Progress on matching a set band gap among crystals that contain aluminium

Using r2SCAN in GPAW, we searched among 12 crystals that contain aluminium for one whose band gap is 3.999 eV, allowing a deviation of 0.200 eV, and calculated the candidates one by one.

The table below lists the formation energy of the candidates, taken from calculations carried out earlier.

| candidate | formation energy (eV/atom) |
|---|---|
| AlNi (Pmmn) | -0.6066 |
| Al4As3P (I-42m) | -0.6629 |
| AlGa2As3 (Pm) | -0.5128 |
| LuAl2BiO6 (Fm-3m) | -2.7497 |
| RbAlF4 (P4/mbm) | -3.6228 |
| TiTaNbAl5 (P4/mmm) | -0.3883 |
| AlB3AsPN2 (Cm) | -0.2038 |
| Ba2NbAlO6 (P4/mmm) | -3.1482 |
| Lu3Al4InO12 (R3) | -3.2671 |
| Nb3AlAgMo3 (Pmm2) | 0.0324 |
| AlInAg2Se4 (Pm) | -0.5407 |
| Ti4AlSi3 (I4/mmm) | -0.5229 |

For crystals that contain aluminium, previous results indicate that the band gap tends to be smaller where the formation energy is higher, and the choice of the next candidate followed this trend. Our starting point was Ti4AlSi3, for which the calculation gave 0.000 eV. With the value below the target, we moved to LuAl2BiO6, whose formation energy of -2.7497 eV/atom is lower, and found 2.943 eV. From a linear estimate based on the last two results we expected the target near a formation energy of -3.5487 eV/atom, so we took RbAlF4, the closest remaining candidate at -3.6228 eV/atom, and obtained 8.212 eV. Drawing a straight line through the two most recent results points to a formation energy of roughly -2.9247 eV/atom. Among the candidates left, Ba2NbAlO6 lies closest, at -3.1482 eV/atom, and its calculation returned 0.679 eV. A linear estimate from the latest two points places the target at a formation energy of about -3.3574 eV/atom, and Lu3Al4InO12, whose formation energy of -3.2671 eV/atom is closest among those left, gave 3.914 eV. That matches the target of 3.999 eV, and the search was complete.